Among 10 crystals that contain manganese, find one with a shear modulus of 72.3 GPa to within 2.0 GPa. Each candidate needs its own MACE-MPA-0 calculation in MACE 0.3.16. Each candidate's volume per atom is already known from earlier work. Here they are.

| candidate | structure | volume per atom (Å³) |
|---|---|---|
| Mn2Fe2N | Pmma | 10.421 |
| Mg7Mn | Fm-3m | 21.461 |
| V2MnSi | Heusler | 11.985 |
| Mn3CoIr2Ge6 | Cmmm | 15.570 |
| Zr3Mn3Sn2 | P-6m2 | 19.533 |
| Mn5NiGeSn | Amm2 | 13.325 |
| MnSnSbN | P3m1 | 21.120 |
| MnGeO3 | R3c | 10.581 |
| MnCoAs | P-62m | 13.173 |
| MnCoPd | P3m1 | 13.538 |

Among crystals that contain manganese, a larger volume per atom mostly goes with a lower shear modulus. We use this to choose the next candidate. Start with Mg7Mn. The calculated shear modulus is 19.6 GPa. This is below the target. Next comes MnCoPd, whose volume per atom is smaller: 13.538 Å³. It gives 49.7 GPa. The value falls short. We choose Mn2Fe2N next, since its volume per atom, 10.421 Å³, is smaller. It gives 90.5 GPa. A straight line through the last two results puts the target at a volume per atom of about 11.811 Å³. Of the candidates left, V2MnSi comes nearest, at 11.985 Å³, and it gave 20.4 GPa. Drawing a straight line through the last two results suggests a volume per atom of about 10.827 Å³. Next is MnGeO3, which comes nearest with 10.581 Å³. It returns 73.9 GPa. This crystal meets the target of 72.3 GPa. The search is complete.